### Determination of the strain along [0001] under uniaxial stress at which Y2ScAlO6 (R-3) attains a specified band gap

The strain along [0001] under uniaxial stress at which the band gap of Y2ScAlO6 (R-3) reaches 4.520 eV, within 0.020 eV, is sought. It is determined by calculations with LDA in CP2K. Runs are limited to the following settings: -1.6, -0.8, 0, +0.8 and +1.6 %.

A first calculation is made at 0 %, with the result 4.369 eV. This is too low. Since one run does not show which direction to take, a second run is made at −1.6 %, giving 4.199 eV. The last two runs, joined by a straight line, put the target at roughly +1.42 %. The run is made at +1.6 %, the nearest available setting, and gives 4.528 eV. The result agrees with the target, 4.520 eV, to within the tolerance. The search is therefore stopped.